I want to find the strain along [0001] under uniaxial stress at which BaAlGeH (P3m1) has a volume per atom of 20.330 Å³, within 0.020 Å³. For this I use PBEsol in VASP. My calculations are limited to the following settings: -2.25, -1.5, -0.75 and 0 %.

To start, I take 0 % and get 20.642 Å³.

Since the value is too high and stretching a crystal usually gives it more volume, I shift to -1.5 %. The result there is 20.435 Å³.

A straight line through the last two runs reaches the target at about -2.26 %. The nearest setting available is -2.25 %, which gives 20.333 Å³.

This is close enough to the target of 20.330 Å³, and the search ends after three runs.